## Strain along [010] under uniaxial stress and the density of Si2N2O (Cmc2_1)

The task is to find the strain along [010] under uniaxial stress at which Si2N2O (Cmc2_1) has a density of 2.77 g/cm³, to within 0.01 g/cm³. Calculations with PBE, run in CP2K 2026.2, are used for this. The admissible settings are -2.4, -1.2, 0, +1.2 and +2.4 %, and no values between them are computed.

We begin at 0 %, which yields 2.74 g/cm³.

The value so far is too low. Since stretching a crystal usually lowers its density, the next setting is −1.2 %, which gives 2.77 g/cm³.

This agrees with the target of 2.77 g/cm³ to within the tolerance, which ends the search after two runs.